**Density of crystals that contain oxygen: search for a target value**

Which of 12 crystals that contain oxygen has a density of 9.2 g/cm³, within 0.2 g/cm³? The density is calculated with PBEsol in VASP, one candidate at a time.

The table lists the known mean atomic mass of every candidate.

| candidate | structure | mean atomic mass (u) |
|---|---|---|
| MgPbO2 | I-42d | 65.88 |
| GeBi2O4 | P-42m | 79.23 |
| CuBiSeO | P4/nmm | 91.87 |
| PbO2 | CdI2 type | 79.73 |
| Ag2O | Pn-3m | 77.25 |
| SrMg3O4 | P4mm | 28.07 |
| H8C2O | P1 | 4.37 |
| ScTaPb2O6 | Fm-3m | 73.63 |
| SnO2 | Pnnm | 50.24 |
| PbO | zinc blende | 111.60 |
| K2TaNbO6 | Fm-3m | 44.80 |
| PbO2 | I4/mmm | 79.73 |

Among crystals that contain oxygen, a higher mean atomic mass has mostly gone with a higher density in earlier results. The search uses this to pick the next candidate. H8C2O comes first and gives a density of 0.8 g/cm³. The target lies above this value, so CuBiSeO, at a higher mean atomic mass of 91.87 u, is calculated next: 9.0 g/cm³. The crystal matches the target of 9.2 g/cm³. The search ends after two runs.